A target formation energy among crystals that contain bismuth

Which of 13 crystals that contain bismuth has a formation energy of −1.170 eV/atom, to within 0.080 eV/atom? The formation energy is calculated with MACE-MPA-0 in MACE, one candidate at a time.

The volume per atom of every candidate is already known from earlier calculations. The values are these.

```
candidate      structure  volume per atom (Å³)
Al8Bi3Sb3P2         P3m1                  28.6
RbBiTe2         P6_3/mmc                  40.0
Al2AuBi2            C2/c                  24.5
ScPb2BiO6           Amm2                  15.4
LaBi3O8               Cm                  15.5
CrMoBiSb3             Pm                  24.1
MnBi           NiAs type                  22.6
Sc2BiIO4          P4/mmm                  19.2
Al4BiSb3            Pmm2                  30.7
Na2Bi2SO3           Imm2                  20.1
AgPt2BiO4         I4/mmm                  13.9
NaRu2BiO6         P4/mmm                  12.4
Al12BiSb4AsP6         Cm                  24.4
```

Earlier results for crystals that contain bismuth show that those with a larger volume per atom mostly have a higher formation energy. This guides the choice here, though the rule is drawn from crystals that contain bismuth only.

1. The first candidate is ScPb2BiO6, with a formation energy of −1.745 eV/atom.
2. Below the target, so the search moves to a larger volume per atom. Sc2BiIO4, with 19.2 Å³, gives −2.463 eV/atom.
3. Sc2BiIO4 does not follow the guide: its result is further off. Volume per atom alone does not decide the matter, and the search continues. Since the value is too low, Al8Bi3Sb3P2 is chosen for its larger volume per atom of 28.6 Å³. Its result is −0.112 eV/atom.
4. A straight line through the last two results puts the target at a volume per atom of about 24.4 Å³. Of those left, Al12BiSb4AsP6 comes nearest (24.4 Å³) and gives −0.329 eV/atom.
5. Too high. The next candidate should have a smaller volume per atom, so MnBi (22.6 Å³) is tried. It gives 0.149 eV/atom.
6. For MnBi, the result moved away from the target rather than towards it. Volume per atom is therefore not the whole story. The search continues. Since the value is too high, Na2Bi2SO3 is chosen for its smaller volume per atom of 20.1 Å³. Its result is −1.239 eV/atom.

Having found the crystal that meets the target, the search stops after six runs.